### Finding the biaxial strain in the (001) plane that gives Ge3PbSe4 (Pm) a set effective hole mass

For Ge3PbSe4 (Pm), we search for the biaxial strain in the (001) plane that brings the effective hole mass to 0.86 mₑ. A result within 0.02 mₑ counts as a match. The method is rev-vdW-DF2, and the program is Quantum ESPRESSO. Only the following settings are possible for the runs: -1.5, 0, +1.5 and +3 %.

At 0 %, the first run gives 0.43 mₑ. That is too low. To find out which way to go, we make a second run at +1.5 %. The result is 0.86 mₑ. So the target of 0.86 mₑ is met within the tolerance. It took two runs.